Identification of a crystal with a specified static permittivity among crystals that contain selenium

Among 12 crystals that contain selenium, a crystal with a static permittivity of 7.29 ± 0.30 is sought. Candidates are calculated one after another using the unnamed code at the r2SCAN+D3(BJ) level. Values of band gap from earlier calculations are given for all candidates in the following table.

```
candidate      structure  band gap (eV)
Zn2AlAgSe4         I-42m           1.73
SnSeS              P-3m1           1.23
InPSe2S2              C2           2.15
BaNaAgSnSe4           C2           1.20
Zn3BeSe4           P-43m           2.56
SnSeS               P3m1           1.24
ZnSe         zinc blende           1.94
Na7LiSe4           P-43m           2.85
MgZnCd2Se4           I-4           1.79
LiGa2AgSe4           I-4           1.86
AlPSe2S2              C2           1.99
KLiSe             P4/nmm           3.35
```

For crystals that contain selenium, earlier results indicate that the static permittivity is mostly lower where the band gap is larger. The candidates are chosen on this basis.

InPSe2S2 was calculated first and yielded 9.24. As the last result is too high, Zn3BeSe4, with a larger band gap (2.56 eV), was calculated next and gave 8.88. To bring the value down, the search moved to a larger band gap: Na7LiSe4, with 2.85 eV, gave 7.00. This crystal reproduces 7.29 within the tolerance and is therefore the one that was looked for.